Using PBE in VASP, we looked for the biaxial strain in the (0001) plane at which the volume per atom of GaAlAs2 (R3m) comes to 24.058 Å³, allowing a deviation of 0.060 Å³. Calculations are available only at -1, 0, +1 and +2 %, so the answer is limited to these settings.

A first calculation at 0 % yields 23.649 Å³. The value so far is too low, and since stretching a crystal usually gives it more volume, the next run moved to +2 %, which gave 24.391 Å³. A straight line through the last two runs reaches the target at about +1.1 %. The nearest available setting is +1 %, which gives 24.017 Å³. This lies within the tolerance around the target of 24.058 Å³, so the search ends after three runs.